This search aimed to find, among 14 crystals of three elements, one whose Debye temperature came within 20 K of 208 K. Each candidate was calculated in turn with LAK using VASP.

The mean nearest-neighbour distance of each candidate was already known from earlier calculations and is listed below.

```
candidate,structure,mean nearest-neighbour distance (Å)
HfSiC2,P-4m2,2.01
PbZrO3,cubic perovskite,2.27
BeSeO4,I-4,1.63
Sc3InN4,Pm-3m,2.29
AlInAs2,P-4m2,2.55
ZrSnO3,cubic perovskite,2.27
SrHfS3,cubic perovskite,2.70
TiSiO4,F-43m,1.65
SrTiO3,cubic perovskite,2.13
BaHF,half-Heusler,2.73
CsAlO2,Fd-3m,2.17
KTaO3,cubic perovskite,2.17
Li2IBr,P4/mmm,2.90
Ba4TeSe3,Pm-3m,3.42
```

For crystals of three elements, a larger mean nearest-neighbour distance had mostly coincided with a lower Debye temperature in earlier results, so candidates were selected with this in mind. Starting with SrTiO3, the Debye temperature was found to be 679 K. As the result lay above the target, Ba4TeSe3 was taken next for its larger mean nearest-neighbour distance of 3.42 Å, and it gave 206 K. This crystal therefore matched the target of 208 K, and the search was complete after two runs.